The target is a minimum optical phonon frequency of 68.96 cm⁻¹, within 3.00 cm⁻¹. There are 10 crystals of space group P3m1 to choose from. Each is calculated in turn with PET-OMAD-S in UPET.

The table below shows the bulk modulus for each candidate. The values come from earlier calculations.

| candidate | bulk modulus (GPa) |
|---|---|
| Ga3SbAs2 | 56 |
| HfTiTaN3 | 281 |
| PdPtSbAs | 127 |
| Al3Ga5Sb3As5 | 58 |
| Sc2AlGaN4 | 158 |
| InCuSe2 | 56 |
| CdHg3TeS3 | 52 |
| HfTaV2N4 | 294 |
| Ti2MoCN2 | 269 |
| Zn2CdHgTe4 | 44 |

For crystals of space group P3m1, earlier results link the bulk modulus and the minimum optical phonon frequency. A higher bulk modulus mostly means a higher minimum optical phonon frequency. The choice of candidates follows this rule.

First, Al3Ga5Sb3As5 is calculated. The result is 25.16 cm⁻¹.

Since the value is too low, we move to a higher bulk modulus. The candidate is Sc2AlGaN4 (158 GPa), which gives 103.22 cm⁻¹.

A straight line through the last two results puts the target at a bulk modulus of about 114 GPa. Of the candidates left, PdPtSbAs comes nearest, with 127 GPa. It gives 67.02 cm⁻¹.

The result for PdPtSbAs is 67.02 cm⁻¹, which meets the target of 68.96 cm⁻¹. The search needed three runs.